At which pressure does the lattice parameter c of In4SbAsP2 (P-4m2) reach 11.8181 Å, within 0.0300 Å? Runs with PBE in GPAW 26.7.0 answer this. Only the settings 0, 2, 4, 6 and 8 GPa are available for calculation, and no values in between can be run.

Starting at 0 GPa, the result is 12.3414 Å. It is known that pressure usually shortens the lattice parameters. Because the current value is too high, the next run used 2 GPa and obtained 12.1931 Å. The last step went the right way but not far enough, so 6 GPa comes next. It gives 11.9352 Å. A linear estimate puts the target at roughly 7.8 GPa, so the next run is at 8 GPa, the closest setting. It gives 11.8336 Å. Since the result is within the tolerance, the search ends.